### Selecting a crystal from crystals that contain tungsten by its mean nearest-neighbour distance

To find the crystal among 10 crystals that contain tungsten whose mean nearest-neighbour distance is 2.60 Å, within 0.03 Å, the candidates were calculated one by one with VASP at the rev-vdW-DF2 level. For each candidate, the mean atomic mass is already known, as shown in the table below.

```
candidate   structure  mean atomic mass (u)
WMo3S12            P4                  53.5
Hf2W2Te7Se       P3m1                 141.4
Ta2W4C3N3          Cm                  97.9
TaWSe2S2         P3m1                  97.8
NbWP2Cl2        P-6m2                  68.3
TaW3S8           Imm2                  82.4
NbW3Se7S           Pm                 102.4
HgWTeO6       P-42_1m                  67.6
WMoCl4O4           Pm                  48.6
ZrWSnTe6         P3m1                 128.8
```

For crystals that contain tungsten, earlier results indicate that a higher mean atomic mass usually goes together with a larger mean nearest-neighbour distance. This helped in deciding which candidate to try.

The first candidate is WMo3S12, whose mean nearest-neighbour distance comes out as 2.19 Å. As this is too low, a crystal with a higher mean atomic mass was needed, so TaWSe2S2 (mean atomic mass of 97.8 u) came next and gave 2.51 Å. From a linear estimate based on the last two results, the target lies at a mean atomic mass of about 110.3 u. I therefore chose NbW3Se7S, the nearest remaining candidate with 102.4 u, which gives 2.55 Å. The result is too low, which points to a higher mean atomic mass. The next candidate is therefore ZrWSnTe6, with a mean atomic mass of 128.8 u, and it gives 2.87 Å. This brings the search to an end without a result. The computed values and the rule behind the search point to a mean atomic mass from 102.4 u to 128.8 u for the crystal we want, and the list of untried candidates contains nothing in that window. The closest we came was NbW3Se7S, at 2.55 Å.